The question here: at what number of layers does the minimum direct gap of In2SeS (P3m1) reach 0.98 eV, within 0.05 eV? We answer it with PBE+D3(BJ) calculations in GPAW. Calculations can be done at 1, 2, 3 and 4 layers and at no other settings.

The first run, at 2 layers, gives 1.23 eV. Too high so far. A second run at 3 layers, to learn the direction, gives 0.98 eV. This is within the tolerance, and no further runs are needed.